**Finding a crystal with a target density among crystals that contain iron**

The question is which of 14 crystals that contain iron has a density of 9.6 g/cm³, within 0.2 g/cm³. The density is calculated for one candidate at a time with MACE-MPA-0 in MACE 0.3.16. Here is the mean atomic mass of every candidate, which is already available.

```
candidate      structure  mean atomic mass (u)
FeSbS4              Cmmm                  51.0
FePd                R-3m                  81.1
ZnFe6Si             P2/m                  53.6
LaMnFeGe2          I-4m2                  79.0
Mn2Fe2Ni3Pd         Pmmm                  63.0
LiFeO2            P6_3mc                  23.7
FeS2                Pnnm                  40.0
Mn2Fe2CoNiPt2         Pc                  91.2
Mn3FeNi12          Im-3m                  57.8
Cr4CdFeS8          F-43m                  45.2
Ti2FeMo             P2/m                  61.9
Fe4B3               C2/c                  36.5
Fe2NiPdB4             Pm                  40.0
Mn2Fe3Ni4Pd         P4mm                  61.9
```

Earlier results for crystals that contain iron suggest that a higher mean atomic mass usually goes with a higher density, and we use that to guide the choice.

The first candidate is ZnFe6Si, with a density of 7.5 g/cm³. That falls short, so the next candidate is LaMnFeGe2, with a higher mean atomic mass of 79.0 u. Its result is 7.2 g/cm³. LaMnFeGe2 does not follow the rule of thumb: its result is further from the target. So other factors besides the mean atomic mass play a role. Since the result is too low, I moved to a crystal with a higher mean atomic mass, namely Mn2Fe2CoNiPt2 (91.2 u), which gives 11.6 g/cm³. A linear estimate based on the last two results points to a mean atomic mass of around 85.7 u. I took FePd, whose mean atomic mass of 81.1 u is closest, and got 9.6 g/cm³. With this result the crystal counts as a match for 9.6 g/cm³, and no further candidates need to be checked.